Question: which of 11 crystals of space group I4/mmm has a volume per atom of 16.4 Å³, within 0.8 Å³? Volume per atom was calculated one candidate at a time with PET-MAD-S 1.6 in UPET 0.3.1. For guidance, the known mean atomic mass of every candidate is listed below.

```
candidate  mean atomic mass (u)
MgN2                       17.4
Zr3Ta2CN4                  70.4
Si2Bi2O                    98.0
Al3Cu2                     41.6
Ti2Pd                      67.4
BaGe2P2                    68.9
TiNb2N3                    45.9
Cu2Sn                      81.9
Sr2Bi                     128.1
Zr3Nb2C5                   52.0
Sr2RuO4                    48.6
```

Previous results for crystals of space group I4/mmm say that a higher mean atomic mass mostly means a larger volume per atom, at least within this group. The search relies on that. The calculated volume per atom of Si2Bi2O, the first candidate, is 30.5 Å³. That is above target. Next is Zr3Nb2C5, with a lower mean atomic mass of 52.0 u. Result: 12.3 Å³. Linear estimate from the last two points: mean atomic mass about 62.4 u. Nearest candidate left: Ti2Pd at 67.4 u. Result: 16.0 Å³. This crystal meets the target within the tolerance. Total: three runs.